**Locating the biaxial strain in the (10-10) plane at which GaInN2 (P3m1) attains a given density**

At which biaxial strain in the (10-10) plane does the density of GaInN2 (P3m1) come to 6.264 g/cm³, within 0.006 g/cm³? This was determined from PBE calculations performed in VASP. Runs are available at 0, +0.5, +1 and +1.5 % and at no other settings.

At 0 %, the initial run gave a value of 6.345 g/cm³.

It is known that stretching a crystal usually lowers its density. With the current value too high, the search moved to +0.5 %, where the result was 6.306 g/cm³.

A linear estimate based on the last two runs places the target near +1.04 %. We therefore calculated at +1 %, the closest available setting, and obtained 6.266 g/cm³.

With this value inside the tolerance, the search was concluded.